The goal is to find the strain along [1-100] under uniaxial stress that brings the mean nearest-neighbour distance of GaSe (P-6m2) to 2.4324 Å, with a tolerance of 0.0008 Å. Each run is an r2SCAN+D3(BJ) calculation in VASP 6.6.1. In this exercise, calculations are limited to -3.6, -2.4, -1.2 and 0 %.

The first run, at 0 %, gives 2.4424 Å. At this point the result is too high, and stretching a crystal usually moves its atoms apart. The search therefore continues with −1.2 %, which yields 2.4371 Å. Fitting a straight line through the last two runs gives about −2.3 % for the target. The next run is therefore at −2.4 %, the nearest available setting, and gives 2.4320 Å. This lies within the tolerance of the target, so no further runs are needed.